Which pressure gives AlGaB2N4 (P-6m2) a band gap of 2.031 eV? A result within 0.006 eV counts as a hit. Runs are made with PBE+D3(BJ) in Quantum ESPRESSO 7.5. Only a fixed set of settings is available. These are 0, 1, 2 and 4 GPa.

At 4 GPa, the first run gives 2.146 eV. The first run sits at one end of the available settings. Its value is too high. Settings on one side remain to be tried. Next comes 2 GPa, with a result of 2.094 eV. A straight line through the last two runs reaches the target at about -0.4 GPa. The nearest available setting is 0 GPa. It gives 2.028 eV. This value is close enough to the target. No further runs are needed.